Selecting a crystal by volume per atom from crystals of space group Pmn2_1

The question here is which of 9 crystals of space group Pmn2_1 has a volume per atom of 20.9 Å³, within 0.6 Å³. I calculated the volume per atom for one candidate at a time with LDA in CP2K 2026.2.

The candidates and their known mean atomic masses are as follows.

| candidate | mean atomic mass (u) |
|---|---|
| GaIn2Sb2As | 102.97 |
| Ga2PN | 46.11 |
| FeSbAs | 84.18 |
| FeTeSe | 87.47 |
| Ni4SiGe3 | 60.09 |
| GaAlSb2 | 85.06 |
| GaAlAs2 | 61.64 |
| GaInSb2 | 107.02 |
| AgGaS2 | 60.43 |

Earlier results show a tendency among crystals of space group Pmn2_1: a higher mean atomic mass mostly goes with a larger volume per atom. This served as a guide for the choice.

1. A first calculation for GaAlSb2 gave 28.1 Å³.
2. This is too high, so I turned to a crystal with a lower mean atomic mass: GaAlAs2, whose mean atomic mass is 61.64 u. It gave 22.3 Å³.
3. A straight line through the last two results put the target at a mean atomic mass of about 55.99 u. Of the remaining candidates, Ni4SiGe3 came nearest (60.09 u) and gave 12.4 Å³.
4. To bring the value up, I chose AgGaS2, whose mean atomic mass is higher at 60.43 u. Its result was 20.7 Å³.

With this result inside the tolerance, this crystal is the one sought, found after four runs.